# Searching crystals of three elements for a chosen effective electron mass

Among 10 crystals of three elements, find one with an effective electron mass of 0.37 mₑ to within 0.02 mₑ. Each candidate needs its own PBE+D3(BJ) calculation in PySCF 2.15.1. The table shows the minimum direct gap for every candidate, taken from earlier calculations.

```json
[
  {"candidate": "In6Se5S", "structure": "Cm", "minimum direct gap (eV)": 0.3},
  {"candidate": "AlGa5N6", "structure": "P-6m2", "minimum direct gap (eV)": 1.8},
  {"candidate": "Sn4Se5S3", "structure": "Pm", "minimum direct gap (eV)": 0.8},
  {"candidate": "Bi3SbS6", "structure": "R-3m", "minimum direct gap (eV)": 0.4},
  {"candidate": "Bi2I5Br", "structure": "Cm", "minimum direct gap (eV)": 2.1},
  {"candidate": "SiCO4", "structure": "Cmmm", "minimum direct gap (eV)": 2.5},
  {"candidate": "BiSb3S6", "structure": "R3m", "minimum direct gap (eV)": 0.3},
  {"candidate": "LiHO", "structure": "P4/nmm", "minimum direct gap (eV)": 4.4},
  {"candidate": "Sn4Se3S5", "structure": "P3m1", "minimum direct gap (eV)": 1.0},
  {"candidate": "GaInSe2", "structure": "P-3m1", "minimum direct gap (eV)": 0.4}
]
```

For crystals of three elements, earlier results link minimum direct gap and effective electron mass. Where the minimum direct gap is larger, the effective electron mass is mostly larger too. That steers the search.

1. First up is LiHO, with a result of 0.66 mₑ.
2. A smaller minimum direct gap should bring the value down. So we try SiCO4, at 2.5 eV. The result is 0.53 mₑ.
3. That is too high. So we pick a crystal with a smaller minimum direct gap: AlGa5N6, whose minimum direct gap is 1.8 eV. It gives 0.21 mₑ.
4. The last two results, joined by a straight line, point to a minimum direct gap of roughly 2.1 eV. Next: Bi2I5Br (2.1 eV), result 0.38 mₑ.

This is the crystal we were looking for.